The task is to bring the maximum zone-centre phonon frequency without LO shift of ZrP (rock salt) to 340.00 cm⁻¹, within 2.00 cm⁻¹, by changing the pressure. Each run is a PBEsol calculation in GPAW. We can only run the calculation at 0, 2.5, 5 and 7.5 GPa. No other settings are available.

The first setting is 0 GPa. It gives 334.01 cm⁻¹. We started at an extreme setting. The value there is too low. This leaves settings on one side only. Next comes 5 GPa, with a result of 354.07 cm⁻¹.

We draw a straight line through the last two results. It meets the target near 1.5 GPa. We run at 2.5 GPa, the closest setting, and get 344.36 cm⁻¹. The search ends without a match. The settings 0 GPa and 2.5 GPa are next to each other, and 340.00 cm⁻¹ lies between their results. Both miss the tolerance. 2.5 GPa comes closest, at 344.36 cm⁻¹. Linear interpolation between the two gives about 1.4 GPa.

All runs described above are listed here in order.

| pressure (GPa) | max. phonon at Γ, no LO shift (cm⁻¹) |
|---|---|
| 0 | 334.01 |
| 5 | 354.07 |
| 2.5 | 344.36 |